The question is at which biaxial strain in the (111) plane the minimum direct gap of NaF (rock salt) reaches 6.18 eV, within 0.02 eV. We answer it with PBE calculations in CP2K 2026.2. Only the settings -2, -1, 0, +1 and +2 % can be used here, so any value in between has to be judged from these runs.

We start at 0 %. This gives 6.09 eV. This falls short of the target, but the direction of change is not yet known. A run at -1 % gives 6.14 eV. The last two runs suggest, by a straight line, a setting of about -1.8 %. At -2 %, the closest available, the result is 6.19 eV. That meets the target within the tolerance, which ends the search after three runs.